Calculations with PBE0@PBE in GPAW 26.7.0 were used to establish at which strain along the line at right angles to a shortest lattice vector under uniaxial stress the electron affinity of SnSb2Te4 (single layer) comes to 4.4 eV, with a tolerance of 0.1 eV. Prior to these calculations, the structures had been relaxed using PBEsol. No settings other than 0, +1.5, +3 and +6 % are accessible in the calculations.

The search was started at 0 %, where a value of 3.8 eV was obtained. A value that was too low was obtained with the first run, which used an extreme setting. Settings on one side only are left to be tried. +3 % was run next and yielded 4.1 eV. A linear estimate from the last two results places the target near +6.0 %. The closest available setting is +6 %, which gave 4.4 eV. The target of 4.4 eV is thereby met within the tolerance, and the search was stopped.